We ask at which biaxial strain in the (100) plane the band gap of Si2SnO6 (C2/c) reaches 5.185 eV, within 0.004 eV, and answer this with HSE06@PBE calculations in GPAW. The crystal structures had been relaxed with PBEsol before these calculations. Runs are available at -1, -0.5, 0, +0.5 and +1 % and at no other settings.

At +0.5 %, the starting point, the result is 5.131 eV.

That falls short of the target. To find out which way the setting should move, we ran a second calculation at -0.5 %, which gives 5.173 eV.

Following a straight line through the two most recent runs, we expect the target around -0.79 %. At -1 %, the nearest available setting, we obtain 5.183 eV.

That result lies within the tolerance, and no further runs were needed. The search took three runs in total.